## Finding a crystal with a chosen band gap among crystals of space group I-4

The question here is which of 10 crystals of space group I-4 has a band gap of 0.4 eV, within 0.1 eV. We calculate the band gap for one candidate at a time, using PBE in GPAW. We start from results that are already available. Earlier calculations give the following values of volume per atom for the candidates.

| candidate | volume per atom (Å³) |
|---|---|
| LuYV2O8 | 11.861 |
| CaZrTiPbO6 | 12.886 |
| InGe2BiP4 | 24.391 |
| HfGe5N8 | 12.429 |
| Mg2SiGeN4 | 11.483 |
| BaSrHfTiO6 | 13.599 |
| ZrHfSi2O8 | 10.030 |
| Li2CuS2 | 17.041 |
| AlGaCdTe4 | 33.587 |
| MgCdGe2P4 | 22.848 |

In crystals of space group I-4, as earlier results show, the band gap mostly decreases as the volume per atom becomes larger. This served as our guide in the search.

1. First we calculate BaSrHfTiO6 and obtain 2.5 eV.
2. Since the value is too high, the next choice is InGe2BiP4, with a larger volume per atom of 24.391 Å³. Its result is 0.0 eV.
3. The next candidate is chosen with a straight line through the last two results, which meets the target at a volume per atom of about 22.664 Å³. This is closest to MgCdGe2P4 (22.848 Å³), which gives 1.2 eV.

It is worth recording how this search ended. The runs completed so far, read alongside the search rule, indicate that the crystal we are looking for should have a volume per atom between 22.848 Å³ and 24.391 Å³. None of the remaining candidates lies in that window, so the search closes without a result. Of the crystals computed, InGe2BiP4 came closest, with 0.0 eV.